Which of 9 crystals of space group R-3m that contain nitrogen attains a density of states near the Fermi level of 0.241 states/eV per atom, within a tolerance of 0.007 states/eV per atom? Candidates are calculated in turn, at the PBEsol level in CP2K. All structures had been relaxed beforehand at the r2SCAN level. For each candidate, the mean atomic mass is available beforehand, as shown below.

```
candidate,mean atomic mass (u)
V5CN4,32
Hf2Ti2C3N,63
Hf5CN4,96
Ti5CN4,31
NbAlN2,37
Hf3Nb2N5,79
ZrTiN2,42
Hf5C4N,95
Ti4CN3,31
```

Among crystals of space group R-3m that contain nitrogen, a higher mean atomic mass has generally gone together with a lower density of states near the Fermi level in earlier results. The search makes use of this.

The calculation for Ti4CN3, the first candidate, yields 0.367 states/eV per atom.

This is too high, so a crystal with a higher mean atomic mass is taken next: ZrTiN2, whose mean atomic mass is 42 u. It gives 0.394 states/eV per atom.

The result for ZrTiN2 has moved away from the target, contrary to the rule of thumb, so the mean atomic mass is evidently not all that matters. The search continues nonetheless. The next candidate, Hf2Ti2C3N, has a higher mean atomic mass, namely 63 u, since the last result was too high. Its value is 0.238 states/eV per atom.

The target of 0.241 states/eV per atom is matched to within the tolerance, and the search among the crystals stops here.